Selecting from crystals that contain niobium by density

Which of 10 crystals that contain niobium has a density of 4.286 g/cm³, within 0.300 g/cm³? We calculate the density one candidate at a time with PBEsol in Quantum ESPRESSO 7.5. Here are the candidates together with their known mean atomic mass.

```
candidate         structure  mean atomic mass (u)
HfNb5C3N3                Cm                 60.09
TiNbCN                 P3m1                 41.70
HfTa2NbC4              C2/m                 85.17
HfTaNbN3               P3m1                 82.39
Nb4CN3                 Cmmm                 53.21
NbMo                   Imm2                 94.43
TaNb7                I4/mmm                103.91
TaNb2WO8               Cmm2                 56.55
MgNbO3     cubic perovskite                 33.04
K2NbBiO6             P4/mmm                 47.61
```

For crystals that contain niobium, earlier results suggest a simple guide: a higher mean atomic mass usually comes with a higher density.

Our first calculation is for NbMo, and it gives a density of 9.641 g/cm³.

We need to come down, so we try a lower mean atomic mass: K2NbBiO6 at 47.61 u, which gives 5.778 g/cm³.

That is too high, so the next candidate should have a lower mean atomic mass: MgNbO3, with 33.04 u. It gives 4.418 g/cm³.

MgNbO3 gives 4.418 g/cm³, which meets the target of 4.286 g/cm³. We needed three runs to get there.